# Formation energy of crystals that contain zinc: selection of a candidate

Which of 10 crystals that contain zinc has a formation energy of −0.54 eV/atom, within 0.06 eV/atom? Candidates are calculated one at a time with r2SCAN in VASP 6.6.1. The mean atomic mass of each candidate is already known and is listed below.

| candidate | mean atomic mass (u) |
|---|---|
| Mg3Zn5S8 (Pm) | 41.02 |
| ZnCd2Se2S (I-4m2) | 80.03 |
| ZnS (P3m1) | 48.72 |
| Zn2CdHgTe2Se2 (Cmm2) | 107.11 |
| Mg4ZnHgAs4 (P3m1) | 66.29 |
| InGaZnO4 (R3m) | 44.85 |
| Mg4ZnCd2O7 (Cm) | 35.67 |
| MgZn3O4 (P-4m2) | 35.56 |
| LiZnSb (P6_3mc) | 64.69 |
| Zn4Cd2TeSe2S3 (Cm) | 72.34 |

The choice was guided by earlier results for crystals that contain zinc, in which a higher mean atomic mass mostly comes with a higher formation energy.

The first calculation is for Mg4ZnCd2O7 and gives −2.24 eV/atom. Since the value is too low, the next candidate should have a higher mean atomic mass. ZnCd2Se2S (80.03 u) is chosen and gives −0.79 eV/atom. Because the result is too low, Zn2CdHgTe2Se2 is calculated next, as its mean atomic mass of 107.11 u is higher. It gives −0.54 eV/atom. This is the crystal being searched for, and the search ends after three runs.